# The maximum zone-centre phonon frequency without LO shift of crystals of four elements: a screening study

Which of 11 crystals of four elements has a maximum zone-centre phonon frequency without LO shift of 654 cm⁻¹, within 30 cm⁻¹? We calculate the maximum zone-centre phonon frequency without LO shift with SevenNet-l3i5+D3(BJ) in SevenNet, one candidate at a time. The table gives the known mean atomic mass of every candidate.

```
candidate           mean atomic mass (u)
BiSb3Te4Se2 (Pm)                  124.26
LiLaH2F2 (R3m)                     30.98
Cs2HfI3Cl3 (R3m)                  103.48
Zn2SiSnO6 (R3)                     37.35
LaScZnO4 (I4mm)                    44.75
ZrHf2Si3O12 (P1)                   40.25
Ba2ZrPbO6 (P4/mmm)                 66.91
HfCd4SiO8 (P2/m)                   56.01
ScAlGa2S6 (R3)                     40.37
GaIn3Se3S (Pm)                     85.39
HfSiSn2O8 (Cmm2)                   47.67
```

Among crystals of four elements, a higher mean atomic mass has mostly gone with a lower maximum zone-centre phonon frequency without LO shift in earlier results. This guides which candidate to try next. Zn2SiSnO6 is the first candidate. Its result is 737 cm⁻¹. The result is too high. Going to a higher mean atomic mass leads us to HfSiSn2O8 (mean atomic mass 47.67 u), with a result of 798 cm⁻¹. This goes against the rule: HfSiSn2O8 is further from the target, not closer. The mean atomic mass evidently does not decide everything, and the search goes on. Because the last result is too high, the next choice is HfCd4SiO8, a crystal with a higher mean atomic mass (56.01 u). It gives 764 cm⁻¹. From a straight line through the two most recent results, the target corresponds to a mean atomic mass of about 82.99 u. The closest remaining crystal is GaIn3Se3S (85.39 u), with a result of 281 cm⁻¹. We next take Ba2ZrPbO6, whose mean atomic mass of 66.91 u is closest to the linear estimate of 62.70 u from the last two results. It gives 663 cm⁻¹. This crystal therefore meets the target of 654 cm⁻¹, and the search is complete.